## MnNi3 (Cu3Au type): biaxial strain in the (111) plane required for a target volume per atom

Runs with MEAM in LAMMPS 22 Jul 2025 are used to locate the biaxial strain in the (111) plane at which the volume per atom of MnNi3 (Cu3Au type) equals 11.22 Å³, within 0.01 Å³. Available settings for the runs: -0.5, 0, +0.5 and +1 %. No other values can be run.

The first calculation, at 0 %, yields 11.29 Å³.

With the value too high, −0.5 % is taken next, since stretching a crystal usually gives it more volume. Obtained: 11.22 Å³.

That meets the target 11.22 Å³ within tolerance. Search stopped after two runs.